This page records a search for the biaxial strain in the (001) plane that gives Ti4CN3 (Cmmm) a strain normal to the plane of −1.153 %, within 0.100 %. All runs were made with LDA in CP2K. No settings other than -2, -1, +1 and +2 % are accessible for the runs.

The first run is made at −1 %, and 0.609 % is obtained.

It is known that a crystal that is stretched in a plane usually gets thinner across it. With the current value too high, the search was therefore moved to +2 %, which gave −1.101 %. Since the tolerance is satisfied, the search stops at this point, after two runs.